### Crystals of space group I-42d selected by minimum optical phonon frequency

Among 8 crystals of space group I-42d, one with a minimum optical phonon frequency of 54 cm⁻¹ within 3 cm⁻¹ is sought. Candidates are calculated one after another using r2SCAN in VASP. The mean atomic mass of each candidate is already known and is listed below.

```
candidate  mean atomic mass (u)
SiS2                       30.7
GaAgSe2                    83.9
InCuSe2                    84.1
BeSnP2                     47.4
AgBO2                      37.7
Hg2TeS                    140.2
CdGeAs2                    83.7
SiSe2                      62.0
```

In earlier work on crystals of space group I-42d, crystals with a higher mean atomic mass were mostly found to have a lower minimum optical phonon frequency. The search uses this tendency to select candidates. SiS2 is taken first and gives 125 cm⁻¹. Since the result is too high, InCuSe2 is chosen next for its higher mean atomic mass (84.1 u). Its calculation yields 55 cm⁻¹. With its result inside the tolerance, this crystal is the one sought, and no further candidates are examined.